Target band gap among crystals of space group Cmmm

The 13 crystals of space group Cmmm are searched for a band gap of 2.721 eV, within 0.100 eV, by calculating one candidate at a time with r2SCAN in VASP 6.6.1.

Earlier calculations give the following values of volume per atom for the candidates:

| candidate | volume per atom (Å³) |
|---|---|
| ZrTi2Pb3O9 | 13.0 |
| YSc5N6 | 12.1 |
| Ba3Ni | 49.2 |
| CuIr | 13.4 |
| YbPd3Pt2 | 17.7 |
| AlW | 15.2 |
| Si3SnO8 | 8.8 |
| YNbO4 | 13.3 |
| HfSiGeSnO8 | 10.4 |
| Al4NiCuPt2 | 13.4 |
| Ga3AlN4 | 9.1 |
| Nb3WO8 | 11.6 |
| HfTiS4 | 21.1 |

In earlier results for crystals of space group Cmmm, the band gap is mostly smaller where the volume per atom is larger. Candidates are chosen accordingly.

First candidate: YbPd3Pt2, giving 0.000 eV. Too low, hence a smaller volume per atom. Si3SnO8, at 8.8 Å³, gives 4.302 eV. A straight line through the last two points calls for a volume per atom of about 12.1 Å³. YSc5N6, whose volume per atom is 12.1 Å³, comes nearest and gives 0.350 eV. A linear estimate from the last two results places the target near a volume per atom of 10.1 Å³. The closest remaining candidate is HfSiGeSnO8, at 10.4 Å³, giving 2.701 eV. The result is within the tolerance, and this crystal is the one sought.